The question was at which biaxial strain in the (001) plane the volume per atom of Na4CuPdF8 (P-1) would be 12.80 Å³, with a tolerance of 0.02 Å³. It was answered by runs with PBEsol in the unnamed code. The available settings were limited to -1.2, 0, +1.2 and +2.4 %, and no runs were made at other values.

The run at +1.2 % came first and gave 12.94 Å³. -1.2 % was tried next and gave 12.66 Å³. It had been chosen because the value was too high and because stretching a crystal usually gives it more volume. A straight line through the last two runs reached the target at about 0.0 %. The nearest available setting, 0 %, gave 12.80 Å³. The result at 0 %, 12.80 Å³, met the target of 12.80 Å³, which ended the search after three runs.